**Adjustment of the mean nearest-neighbour distance of SrPbP (P-6m2) by variation of pressure**

For SrPbP (P-6m2), the pressure was sought at which the mean nearest-neighbour distance equals 3.004 Å to within 0.005 Å, using SIESTA 5.4.2 with PBE. Calculations are available only at 0, 2, 4 and 6 GPa.

Starting at 0 GPa gave 3.082 Å.

Because pressure usually brings the atoms closer together, a result that is too high indicates on which side the next setting lies. 2 GPa was therefore run, giving 3.040 Å.

From a straight line through the last two points, the target is expected at approximately 3.7 GPa, so the nearest available setting, 4 GPa, was used next, giving 3.006 Å.

The required value of 3.004 Å is reproduced within the tolerance. No further settings were tried.